In this exercise we ask at which pressure the lattice parameter c of YAgSO (I-4m2) reaches 10.67 Å, within 0.03 Å. We answer it with PBE calculations in VASP 6.6.1. The available settings are limited to 0, 2, 4 and 6 GPa.

As a starting point we take 0 GPa, which gives 10.76 Å. With the result too high, we use a piece of physics: pressure usually shortens the lattice parameters. That puts the next setting at 2 GPa, and the calculation gives 10.62 Å. The target of 10.67 Å lies between the results for 0 GPa and 2 GPa, which are neighbours among the available settings, but neither result is within the tolerance. The closest is 2 GPa, with 10.62 Å. A straight line between the two results would reach the target at about 1.3 GPa.